### The transverse strain of HfTi2 (C2/m) as a function of the strain along [001] under uniaxial stress

Using the unnamed code with PBE, runs at several settings were made to find the strain along [001] under uniaxial stress at which the transverse strain of HfTi2 (C2/m) is 0.4 %, within 0.1 %. Only the settings -2.4, -1.2, +1.2 and +2.4 % were available for the runs.

A first run was made at -2.4 % and gave 0.8 %. Physics gives a clear hint here: a crystal that is stretched in one direction usually shrinks across it. With the value too high, the next setting to try was -1.2 %, and it produced 0.4 %. This is close enough to the target of 0.4 %, so the search ended after two runs.